The question is which of 15 crystals of three elements has a mean nearest-neighbour distance of 2.247 Å, within 0.040 Å. It is answered by calculating the mean nearest-neighbour distance of the candidates one by one, with PET-OMAD-S in UPET.

The following table lists the mean atomic mass of each candidate, which is already known.

```
candidate,structure,mean atomic mass (u)
Ta2MoN3,P-6m2,83.31
ZrSnO4,I4_1/amd,45.66
Cd2AsCl,R3m,83.80
SrSn3Te4,Pm-3m,119.27
Si4Ge3Sn,P-43m,56.12
TiAlGa,I4_1md,48.19
GaAl3As4,Pm-3m,56.29
TiVC2,P-6m2,30.71
Ga2InP3,R3,57.86
FeMoP,Pnma,60.92
GaPt2Sb,Pmn2_1,145.41
NaNbO3,P4mm,32.78
Ti4MoN5,R-3m,35.75
Si2CN4,P2_1/m,17.74
Si2GeN4,Pm,26.40
```

From earlier results it is known that, for crystals of three elements, the mean nearest-neighbour distance is mostly larger when the mean atomic mass is higher. This rule, which is limited to crystals of three elements, is followed here. The calculation is first made for ZrSnO4, giving 1.968 Å. The value is too low. The next candidate is therefore FeMoP, whose mean atomic mass of 60.92 u is higher, and 2.270 Å is found for it. Since the result is close enough to the target, 2.247 Å, this crystal is taken as the answer.